## On the number of layers required for a given electron affinity of GaS (P6_3/mmc)

The aim is to find the number of layers at which the electron affinity of GaS (P6_3/mmc) equals 3.94 eV, within a tolerance of 0.01 eV. The calculations use PBEsol+D3 in SIESTA 5.4.2. The structures used here are those obtained from a previous relaxation with PBE+D3(BJ). The set of settings at which calculations were possible is limited to 1, 2, 3 and 4 layers.

The search begins at 1 layer, where the value obtained is 3.70 eV. A value that is too low at an extreme setting leaves only one direction open. Accordingly, 3 layers was examined next, and it gave 3.91 eV. Although the previous step brought the value closer to the target, it did not go far enough. The next run is made further on, at 4 layers, and yields 3.94 eV. The calculation at 4 layers, giving 3.94 eV, meets the target, and no further runs are required.